Tuning the density of Co3Rh (Pmm2) by strain along [001] under uniaxial stress

At which strain along [001] under uniaxial stress does the density of Co3Rh (Pmm2) reach 9.699 g/cm³, within 0.010 g/cm³? This was determined by PBE calculations in VASP. Only the following settings can be computed: -3, -1.5, 0, +1.5 and +3 %.

The first run, at 0 %, gives 9.796 g/cm³. So far the value is too high. It is known that stretching a crystal usually lowers its density. The search therefore continues with +1.5 %, and the result is 9.734 g/cm³.

A straight line through the last two runs reaches the target at about +2.3 %. The nearest available setting, +3 %, gives 9.671 g/cm³. The target of 9.699 g/cm³ lies between the results for +1.5 % and +3 %, which are neighbouring settings, but neither result falls within the tolerance. The closer of the two is +3 %, with 9.671 g/cm³. Linear interpolation between the two results places the target at about +2.3 %.

The runs described above are listed below in the order in which they were carried out.

```
strain (%)	density (g/cm³)
0	9.796
1.5	9.734
3	9.671
```